## Finding one of the crystals of the CsCl type that contain nickel with the wanted elastic constant C12

We set out to find which of 9 crystals of the CsCl type that contain nickel has an elastic constant C12 of 106.14 GPa, within 2.00 GPa, calculating the elastic constant C12 with MACE-MPA-0 in MACE for one candidate at a time. The mean nearest-neighbour distance of each candidate is known from earlier calculations and is listed in the table below.

| candidate | mean nearest-neighbour distance (Å) |
|---|---|
| TiNi | 2.612 |
| NiSi | 2.436 |
| NiGe | 2.576 |
| ZnNi | 2.503 |
| AlNi | 2.498 |
| MnNi | 2.541 |
| InNi | 2.726 |
| GaNi | 2.527 |
| BeNi | 2.268 |

For crystals of the CsCl type that contain nickel, previous results indicate that the elastic constant C12 tends to be lower where the mean nearest-neighbour distance is larger, and the choice of the next candidate followed this trend.

The search opened with NiGe, which gave 109.44 GPa. With the value above the target, we moved to TiNi, whose mean nearest-neighbour distance of 2.612 Å is larger, and found 134.70 GPa. With TiNi, the result moved away from the target instead of toward it, a reminder that the mean nearest-neighbour distance does not decide everything. The search continued. With the value above the target, we moved to InNi, whose mean nearest-neighbour distance of 2.726 Å is larger, and found 105.84 GPa. That matches the target of 106.14 GPa, and the search was complete.